This example asks at which share of As replaced by Sb the formation energy of FePtAs (P-62m) equals 0.12 eV/atom, to within 0.01 eV/atom. We answer it by calculations in VASP 6.6.1 with PBE. Calculations are available only at the following settings: 0, 33.3, 66.7 and 100 %.

The first run, at 0 %, gives 0.02 eV/atom. Since the first run already sat at one end of the range of settings and its value was too low, the remaining candidates all lie on one side of it. Of these, 33.3 % comes next, and it gives 0.06 eV/atom.

The last step went the right way but not far enough, so the next run is at 66.7 %, further on. It gives 0.09 eV/atom. The change was in the right direction but not large enough. So we move further, to 100 %, which gives 0.12 eV/atom. The search therefore ends after four runs, since the result is within the tolerance.

The table below lists all of these runs in the order in which they were made.

| share replaced (%) | formation energy (eV/atom) |
|---|---|
| 0 | 0.02 |
| 33.3 | 0.06 |
| 66.7 | 0.09 |
| 100 | 0.12 |